Searching crystals of space group R3m that contain arsenic for a given lattice parameter a

Which of 16 crystals of space group R3m that contain arsenic has a lattice parameter a of 4.27 Å, within 0.03 Å? The lattice parameter a is calculated with PBE+D3(BJ) in CP2K, one candidate at a time. Known mean atomic masses of the candidates:

```
candidate    mean atomic mass (u)
Ga2SbAs                     84.03
AlGaSbAs                    73.35
AlBSbAs                     58.62
InBAsN                      53.64
GaInAsN                     68.37
GaBSbAs                     69.30
Al4SbAs3                    56.81
Ga5Sb4As                    91.06
ZnSnAs2                     83.48
InBSbAs                     80.58
Al5SbAs2P2                  46.85
In5Sb2As2P                  99.84
Ga6InSb4As3                 88.93
GaInSbAs                    95.31
Al2GaIn2As5                 72.79
AlGa6As4N3                  56.22
```

Among crystals of space group R3m that contain arsenic, earlier results show a common trend: the higher the mean atomic mass, the larger the lattice parameter a, in most cases. This trend directs the search.

First, GaInAsN is calculated, with a lattice parameter a of 3.78 Å. The result is below the target. The next candidate should have a higher mean atomic mass, and In5Sb2As2P (mean atomic mass 99.84 u) gives 4.43 Å. Joining the last two results by a straight line gives a mean atomic mass of about 92.09 u for the target. Among those left, Ga5Sb4As is closest, at 91.06 u, and it gives 4.29 Å. Its result lies within the tolerance, so this is the crystal that was looked for.